Searching among crystals of space group P2/m that contain palladium for a crystal with a given longitudinal speed of sound

Problem: which of 13 crystals of space group P2/m that contain palladium has a longitudinal speed of sound of 5.1 km/s, within 0.1 km/s? I calculate the longitudinal speed of sound with PET-OMat-S in UPET 0.3.1, one candidate at a time.

Earlier calculations give the volume per atom of each candidate, as listed below.

| candidate | volume per atom (Å³) |
|---|---|
| VPdTe2S2 | 22.50 |
| MnFe2Pd3 | 14.20 |
| Co2AgPd | 13.90 |
| Au3PdSn4 | 23.05 |
| FeNiPd2 | 12.99 |
| CoPd2Pt | 14.46 |
| CdAuPdPt | 17.05 |
| Co3Ni4Pd | 11.43 |
| Fe2CoPd | 12.61 |
| PdSnTe2S2 | 25.39 |
| NiPdRu2Si8 | 15.01 |
| FeCoPd2 | 13.62 |
| FeNiPdPt | 13.14 |

In earlier results for crystals of space group P2/m that contain palladium, the longitudinal speed of sound is mostly lower when the volume per atom is larger. This tells me which candidate to try.

I begin with Co2AgPd and get a longitudinal speed of sound of 4.8 km/s. The result is below the target. Next I try Fe2CoPd, whose volume per atom is smaller (12.61 Å³), and obtain 5.1 km/s. This is the crystal I was looking for, found after two runs.